The aim was to find which of 9 crystals with the Heusler structure had a Young's modulus of 99.6 GPa, within 3.0 GPa. The Young's modulus was calculated with PBEsol in VASP for one candidate at a time.

The table below gives the mean nearest-neighbour distance of every candidate, as known from previous calculations.

```
candidate  mean nearest-neighbour distance (Å)
ScGaNi2                                   2.58
YInCu2                                    2.83
AlFe2W                                    2.51
ZrAlCu2                                   2.67
LiPd2Sn                                   2.71
LiIn2Pd                                   2.82
ZrCdAg2                                   2.88
Li2TlPb                                   3.00
HfBe2Co                                   2.45
```

Earlier results for crystals with the Heusler structure showed that those with a larger mean nearest-neighbour distance mostly had a lower Young's modulus, and this guided the choice of candidates. The first candidate was HfBe2Co, whose Young's modulus came out as 103.2 GPa. As the value exceeded the target, the next candidate was AlFe2W, whose mean nearest-neighbour distance was larger at 2.51 Å. The result was 206.6 GPa. For AlFe2W, the result moved in the wrong direction, so the mean nearest-neighbour distance alone did not determine the outcome. As the value exceeded the target, the next candidate was ZrCdAg2, whose mean nearest-neighbour distance was larger at 2.88 Å. The result was 100.1 GPa. This crystal matched the target of 99.6 GPa, and the search ended after three runs.